### Searching among films that contain antimony for a target ionisation energy

Here the question was which of 13 films that contain antimony reaches an ionisation energy of 4.96 eV, to within 0.03 eV. The candidates were done one after another with LDA in GPAW 26.7.0. For the crystal structures, a relaxation with another method, PBE, was done first. From earlier calculations, the band gap of each candidate is already known:

| candidate | crystal structure | film | band gap (eV) |
|---|---|---|---|
| Ga4In2SbAsP4(100) | – | 8 Å, Sb at the surface | 1.1 |
| Ga2SbP(110) | – | 9 Å, P at the surface | 0.3 |
| Ga2In2SbAsN2(11-20) | – | 7 Å, Sb at the surface | 0.2 |
| AlGaSbP(11-20) | R3m | 4.1 Å | 1.6 |
| Al3SbAs2(110) | – | 12 Å, Sb at the surface | 0.5 |
| In5Sb2As3(110) | – | 11 Å, Sb at the surface | 0.3 |
| GaSb(001) | Pa-3 | 3.8 Å | 1.3 |
| GeSnSb2Te5(010) | Cm | 12.4 Å | 0.5 |
| Al2SbAs(100) | P-4m2 | 19.1 Å | 0.6 |
| CdSnSb2(11-20) | R3m | 4.7 Å | 0.7 |
| GaInSbP(11-20) | R3m | 4.3 Å | 1.5 |
| KSbS2(001) | C2/c | 14.8 Å | 1.3 |
| AlSb(110) | zinc blende | 19.8 Å | 0.7 |

For films that contain antimony, earlier results suggest a trend: the band gap and the ionisation energy tend to rise together, so those with a larger band gap mostly have a higher ionisation energy. This guides which one to pick.

Starting with GaInSbP(11-20), the calculated ionisation energy is 5.30 eV. The result is above the target. I therefore moved to a crystal with a smaller band gap, namely Ga4In2SbAsP4(100) (1.1 eV), which gives 5.08 eV. This is more than the target, which points toward a smaller band gap. CdSnSb2(11-20), with 0.7 eV, gives 5.00 eV. Too high, so the next choice is a crystal whose band gap is smaller. That is Al3SbAs2(110), at 0.5 eV, and it comes out at 4.97 eV. This crystal is the answer, since its result is within the tolerance of the target.